We want the thickness of a film with (10-10) faces at which InAs (wurtzite) has a band gap of 1.87 eV, with a tolerance of 0.03 eV. Each run is a PBE0+D3(BJ) calculation in the unnamed plane-wave code. The crystal structures were relaxed beforehand with a different method, PBEsol. Runs can be done at 7.5, 11.2, 14.9 and 18.7 Å, and at no other setting.

Starting at 7.5 Å, the calculation gives 2.09 eV. The result of the first run, made at the edge of the range of settings, was above the target. This leaves settings on one side only. Of these, 14.9 Å is run next, with the result 1.69 eV.

The target lies between the results at 7.5 Å and 14.9 Å. So the next run is at 11.2 Å, which lies between them. It gives 1.86 eV. No further runs are needed, because this value is within the tolerance. In total, the search took three runs.